**Searching films with (010) faces for a wanted electron affinity**

There are 14 films with (010) faces to choose from. We look for one with an electron affinity of 5.6 eV, within 0.1 eV. The electron affinity is calculated with LDA in CP2K, one candidate at a time. The crystal structures were relaxed beforehand with PBEsol.

Earlier calculations give the band gap of every candidate. These values are listed below.

| candidate | crystal structure | film | band gap (eV) |
|---|---|---|---|
| Y2Sc2InN5(010) | Immm | 7.0 Å | 0.6 |
| Ga10Hg5Se6S4(010) | – | 9 Å, S at the surface | 0.8 |
| CsHClF(010) | Ima2 | 6.9 Å | 4.8 |
| V2O5(010) | Pmmn | 17.3 Å | 0.9 |
| Ga4InSb2As3(010) | Cm | 8.4 Å | 0.8 |
| LaYSc2O6(010) | Cm | 3.5 Å | 2.8 |
| Ga10Hg5Te4Se6(010) | – | 9 Å, Te at the surface | 0.4 |
| ScAlCu2O4(010) | C2/m | 4.5 Å | 1.8 |
| Si4GeSn(010) | Imm2 | 8.0 Å, H-capped | 0.9 |
| CsRbSiI5Br(010) | Imm2 | 11.9 Å | 0.2 |
| Ge5Te4S(010) | Cm | 8.2 Å | 0.7 |
| Ge3TeSeS(010) | Cm | 7.9 Å | 0.8 |
| ZrTiPb2O6(010) | Amm2 | 4.0 Å | 1.2 |
| ZnGeN2(010) | P2_1/c | 15.9 Å | 1.6 |

Earlier data on films with (010) faces help here. In these, the electron affinity is mostly smaller where the band gap is larger. This tells us which candidate to try.

We start with ZnGeN2(010). The result is 4.6 eV.

The last result is too low. We therefore try Ga10Hg5Te4Se6(010), whose band gap of 0.4 eV is smaller. This gives 4.4 eV.

Against the rule of thumb, Ga10Hg5Te4Se6(010) moved the result away from the target. So the band gap does not explain everything. The search continues. We are below the target. Next is CsRbSiI5Br(010), with a smaller band gap of 0.2 eV. Its result is 5.6 eV.

This is the crystal we were looking for. The search stops here.